Among 9 crystals with the fluorite structure, the crystal with a refractive index of 1.83, within 0.03, was searched for by calculating candidates individually with r2SCAN in the unnamed plane-wave code.

Earlier calculations provide the band gap of each candidate. These are collected in the following table.

| candidate | band gap (eV) |
|---|---|
| BaF2 | 7.414 |
| ThO2 | 4.910 |
| CdF2 | 3.793 |
| SrCl2 | 5.939 |
| PbF2 | 4.931 |
| ZrO2 | 3.887 |
| MgF2 | 7.340 |
| HfO2 | 4.303 |
| CaF2 | 8.032 |

In previous work on crystals with the fluorite structure, crystals with a larger band gap were found for the most part to have a lower refractive index. This observation informed the order in which candidates were examined. ThO2 was calculated first, with a refractive index of 2.12. The result lies above the target. The next candidate, MgF2, has a larger band gap (7.340 eV) and gave 1.44. Fitting a straight line to the last two results suggests a band gap of roughly 5.946 eV. SrCl2, at 5.939 eV, is the closest of the candidates left and gave 1.66. A linear estimate based on the two latest results puts the target near a band gap of 4.856 eV. The nearest remaining candidate is PbF2, with 4.931 eV, which yielded 1.78. The search was therefore concluded without a match. The results, taken together with the guiding rule, place the band gap of the sought crystal between 4.910 eV and 4.931 eV, whereas no remaining candidate lies in that interval. Of the crystals examined, PbF2 came nearest, with 1.78.